At which strain along [111] under uniaxial stress does AlRu (CsCl type) have a volume per atom of 13.11 Å³, to within 0.01 Å³? Calculations with PBEsol in VASP are used to answer this. We can run the calculations at -3, -2, -1 and 0 %, and at no other settings.

The first run, at -2 %, gives 13.04 Å³.

The value so far is too low. Because stretching a crystal usually gives it more volume, the next run uses 0 %, which gives 13.18 Å³.

Using a straight line through the two latest results gives about -1.0 %, and the run at -1 %, the nearest setting, gives 13.11 Å³.

The search is complete after three runs, since the value meets the tolerance.